# Which share of Se replaced by Te gives GaIn5Se6 (single layer) the formation energy we want?

Using PET-OMat-S in UPET, I look for the share of Se replaced by Te at which the formation energy of GaIn5Se6 (single layer) equals -0.37 eV/atom, within 0.01 eV/atom. I can only run the calculations at 0, 33.3, 66.7, 83.3 and 100 %, so the answer must be picked from these settings.

At 0 %, the first result is -0.53 eV/atom. My first run already used a setting at one end of the range, and its value came out too low. That leaves only settings on one side, so I try 66.7 % next. It gives -0.41 eV/atom. Drawing a straight line through the last two results, I expect the target near 89 %. I run the closest available setting, 83.3 %, and get -0.37 eV/atom. This meets the target of -0.37 eV/atom within the tolerance, and the search stops.